Among 8 crystals that contain silver, we look for a mean nearest-neighbour distance of 2.85 Å, give or take 0.04 Å. The candidates are calculated one after another using SevenNet-l3i5 in SevenNet. We already have the mean atomic mass for all candidates, as listed below.

```
candidate           mean atomic mass (u)
Zr4Ti4Ag3Au (I4mm)                 89.75
AgIO4 (I-42m)                      49.79
Ta3AgO8 (Pmmn)                     64.89
LiAgCl2 (Pmn2_1)                   46.43
CoAg (WC type)                     83.40
NaAgSe (P4/nmm)                    69.94
Cs3K2AgSb2 (R-3m)                 103.54
LaAg2 (Imma)                      118.22
```

Earlier results for crystals that contain silver show that those with a higher mean atomic mass mostly have a larger mean nearest-neighbour distance. We use this to guide the choice. For LaAg2, the first candidate, we obtain 2.98 Å. Too high. We move to Cs3K2AgSb2, whose mean atomic mass is lower at 103.54 u, and get 3.40 Å. The rule of thumb does not hold for Cs3K2AgSb2, whose result moved away from the target. Other factors besides the mean atomic mass matter, so we carry on. Since the result is above the target, we pick a crystal with a lower mean atomic mass, namely CoAg (83.40 u). It gives 2.71 Å. A linear estimate from the last two results points to a mean atomic mass near 87.49 u. Among those left, Zr4Ti4Ag3Au is closest with 89.75 u, and its result is 2.87 Å. That meets the target of 2.85 Å, and this crystal is the one we were after.